**Selecting from crystals that contain rhenium by density of states near the Fermi level**

The aim is to find which of 12 crystals that contain rhenium has a density of states near the Fermi level of 0.57 states/eV per atom, within 0.02 states/eV per atom. The density of states near the Fermi level is calculated for one candidate at a time with r2SCAN in VASP. All structures had previously been relaxed with PBEsol. Known values of mean atomic mass for all candidates are listed here.

| candidate | structure | mean atomic mass (u) |
|---|---|---|
| MgTaZnRe | F-43m | 114.2 |
| Sr2VReS6 | Fm-3m | 60.5 |
| HfVRe | Imma | 138.5 |
| ReW3 | R-3m | 184.4 |
| YTaZnRe | F-43m | 130.4 |
| Be4GaRe | F-43m | 48.7 |
| Hf6Ga2Re | P-62m | 155.2 |
| RuRe | P3m1 | 143.6 |
| ScTaV2Re2 | Imm2 | 116.7 |
| ErAg4Re | F-43m | 130.8 |
| Sr2TiReO6 | Fm-3m | 50.5 |
| Ni2ReSn | Heusler | 105.6 |

Among crystals that contain rhenium, a higher mean atomic mass has mostly gone with a higher density of states near the Fermi level in earlier results. The choice of candidates follows this trend.

Starting with ErAg4Re, the result is 0.95 states/eV per atom. To bring the value down, Be4GaRe is calculated next, with a lower mean atomic mass of 48.7 u. It yields 0.51 states/eV per atom. Joining the two most recent results by a straight line indicates a mean atomic mass of about 59.9 u. Among those left, Sr2VReS6 (60.5 u) lies nearest and gives 0.53 states/eV per atom. Since the value is below the target, a crystal with a higher mean atomic mass is chosen next. This is Ni2ReSn (105.6 u), which gives 0.65 states/eV per atom. No remaining candidate has a mean atomic mass between 60.5 u and 105.6 u, which is where the results and the search rule place the wanted crystal. The search therefore ends without a match after four runs. Of the crystals computed, Sr2VReS6 came closest, with 0.53 states/eV per atom.